The aim is a band gap of 1.76 eV (tolerance 0.01 eV) for ZnSiAs2 (I-42d), to be reached by varying the biaxial strain in the (100) plane. Calculations use mBJ in VASP. The crystal structures were relaxed beforehand with PBEsol. Runs can be carried out only at -3, -2, -1 and 0 %, with no intermediate settings.

The first run, at -1 %, gives 1.67 eV.

This is too low, and one run does not show which direction raises it. A second run at 0 % gives 1.76 eV.

This lies within the tolerance, and the search ends after two runs.